This section looks for the strain along [010] under uniaxial stress that brings the density of Cu6SiSn (Pmm2) to 8.60 g/cm³ within 0.01 g/cm³. Each run is an AM05 calculation in SIESTA 5.4.2. You can pick from -1.2, 0, +1.2 and +2.4 %, and no other settings are possible for the runs.

Our starting point is +2.4 %, with a result of 8.54 g/cm³.

A value that is too low has to be corrected, and because stretching a crystal usually lowers its density, the correction means going to 0 %. That run gives 8.60 g/cm³. That is close enough to 8.60 g/cm³, and the search ends after two runs.